The target is a band gap of 1.394 eV for BaTe (rock salt), with a tolerance of 0.010 eV. We vary the biaxial strain in the (001) plane and calculate each setting with PBEsol in FLEUR. For this question the available settings are -2, -1, 0, +1 and +2 %. Intermediate values cannot be run.

A first run at 0 % yields 1.467 eV. The result lies above the target, but a single run says nothing about the direction. A second run at +1 % gives 1.483 eV.

That took us further from the target, so the next run is at −1 % instead, giving 1.415 eV. A straight line through the last two runs reaches the target at about −1.6 %. The nearest available setting is −2 %, which gives 1.360 eV. The search ends without a match. The target of 1.394 eV falls between the results for −2 % and −1 %, which are neighbours among the available settings, yet both miss it by more than the tolerance. Of the two, −1 % comes closest at 1.415 eV. Interpolating linearly, the target would be reached at about −1.4 %.

All runs from this section are summarised below, listed in the order in which they were done.

```
strain (%)	band gap (eV)
0	1.467
1	1.483
-1	1.415
-2	1.360
```